# Finding the biaxial strain in the (001) plane that gives ZnCd2Te2S (Imm2) the wanted band gap

Here the target is a band gap of 0.609 eV for ZnCd2Te2S (Imm2), within 0.008 eV, and the quantity we vary is the biaxial strain in the (001) plane. Calculations are done with PBEsol in Quantum ESPRESSO. Keep in mind that the geometries come from an LDA relaxation carried out beforehand. Keep in mind that calculations are available only at -2, -1, 0, +1 and +2 %, so the answer has to be one of these settings.

At 0 %, the first calculation yields 0.646 eV. The value is above the target. With only one point we cannot yet tell the direction, so we try -2 %, which gives 0.557 eV. A straight line through the last two runs reaches the target at about -0.8 %. The nearest available setting is -1 %, which gives 0.604 eV. This is within the tolerance, so the search stops here.